### Finding a crystal of the required maximum zone-centre phonon frequency without LO shift among crystals of space group R3m

Which of these 9 crystals of space group R3m comes to a maximum zone-centre phonon frequency without LO shift of 857 cm⁻¹ within 20 cm⁻¹? Candidates are taken one at a time, with SevenNet-l3i5+D3(BJ) calculations in SevenNet 0.13.0. For each candidate, the volume per atom from previous calculations is listed below.

```json
[
  {"candidate": "MgScGaO4", "volume per atom (Å³)": 11.36},
  {"candidate": "TiSi4C5", "volume per atom (Å³)": 10.74},
  {"candidate": "InAlSb2", "volume per atom (Å³)": 31.84},
  {"candidate": "In2CS", "volume per atom (Å³)": 20.68},
  {"candidate": "Al2CS", "volume per atom (Å³)": 15.22},
  {"candidate": "ZnInTlO4", "volume per atom (Å³)": 13.95},
  {"candidate": "Ga2CS", "volume per atom (Å³)": 15.75},
  {"candidate": "BaCdSO", "volume per atom (Å³)": 21.32},
  {"candidate": "Al2SbP", "volume per atom (Å³)": 24.33}
]
```

As a guide: in earlier results for crystals of space group R3m, a larger volume per atom usually came with a lower maximum zone-centre phonon frequency without LO shift. First up is Al2CS, which gives 731 cm⁻¹. Below target, hence a candidate with a smaller volume per atom: MgScGaO4, with 11.36 Å³, giving 647 cm⁻¹. MgScGaO4 went the wrong way, contrary to the rule of thumb. Clearly volume per atom does not settle the matter on its own, and we carry on. As the result is below the target, the next candidate should have a smaller volume per atom. TiSi4C5, at 10.74 Å³, comes out at 846 cm⁻¹. That matches the target of 857 cm⁻¹. Search closed after three runs.